At which strain along [010] under uniaxial stress does the volume per atom of BaSrHfSnO6 (Pmmm) come to 13.953 Å³, within 0.010 Å³? We answer this with calculations using r2SCAN in VASP. Runs are possible only at -1.6, -0.8, 0, +0.8 and +1.6 %, and the search therefore stays within this set.

At +1.6 %, the first calculation yields 14.069 Å³. The current value is too high. Since stretching a crystal usually gives it more volume, the search moves to 0 %, which gives 13.955 Å³. This lies within the tolerance, and the search ends after two runs.